Calculations with r2SCAN in VASP are used to find the share of Ni replaced by Pd at which the formation energy of YAlNi (P-62m) comes to -0.79 eV/atom, to within 0.02 eV/atom. Calculations are available only at 0, 33.3, 66.7 and 100 %.

The first run, at 100 %, gives -0.92 eV/atom. A value that is too low at the very edge of the range leaves only one direction open. Accordingly, 33.3 % is tried next, with a result of -0.73 eV/atom. A straight line through the last two runs reaches the target at about 54 %. The nearest available setting lies at 66.7 %, where the result is -0.80 eV/atom. This meets the target of -0.79 eV/atom. The search ends at 66.7 %, with -0.80 eV/atom, after three runs.